We calculate the maximum zone-centre phonon frequency without LO shift of SnO2 (rutile) with rigid-ion Morse in LAMMPS 22 Jul 2025 at several values of the pressure until it equals 916.7 cm⁻¹ within 4.0 cm⁻¹. The calculations can be run at 0, 4, 8 and 12 GPa and at no other setting.

The run at 0 GPa comes out at 857.4 cm⁻¹. Since the first run, at an end setting, already gave a value that is too low, only one side is left. Next: 4 GPa, giving 881.5 cm⁻¹. A straight line through the last two runs reaches the target near 9.8 GPa. The nearest available setting, 8 GPa, gives 904.5 cm⁻¹. The last two runs, joined by a straight line, point to about 10.1 GPa. At 12 GPa, the closest available, the result is 926.1 cm⁻¹. The search ends without a match. The results for 8 GPa and 12 GPa enclose 916.7 cm⁻¹, yet both miss the tolerance, 12 GPa being closer with 926.1 cm⁻¹. A straight line gives about 10.3 GPa.